# Identification of a crystal with a specified minimum direct gap among crystals that contain oxygen

The minimum direct gap of 10 crystals that contain oxygen is computed candidate by candidate at the DD-r2SCANH level in the unnamed plane-wave code until a value of 5.4 eV within 0.2 eV is obtained. The geometries used here were obtained from an earlier relaxation with HSE06. Known values of the mean atomic mass are given for all candidates in the following table.

```
candidate  structure  mean atomic mass (u)
LaTaO4          Pbca                  64.0
MgO2            Pa-3                  18.8
Cu2O           Pn-3m                  47.7
ZnGeO3           R-3                  37.2
WMoO6           P4/n                  47.0
GeO2            Pbcn                  34.9
LiAgB2O4         I-4                  25.1
TiO2            Pnma                  26.6
Nb2O5           C2/m                  38.0
Cd2SnO4         Pbam                  58.2
```

The choice of candidates is guided by earlier results for crystals that contain oxygen, in which those with a higher mean atomic mass mostly show a smaller minimum direct gap. LaTaO4 is calculated first and gives 4.9 eV. Since this result is too low, a crystal with a lower mean atomic mass is selected next: Cd2SnO4, with 58.2 u, which gives 2.9 eV. This result for Cd2SnO4 runs counter to the rule of thumb, so the mean atomic mass cannot be the sole determining factor. The search continues with the remaining candidates. As the result is too low, Nb2O5 is calculated next, its mean atomic mass of 38.0 u being lower. It yields 5.3 eV. This crystal is therefore the one sought, and the search was ended after three runs.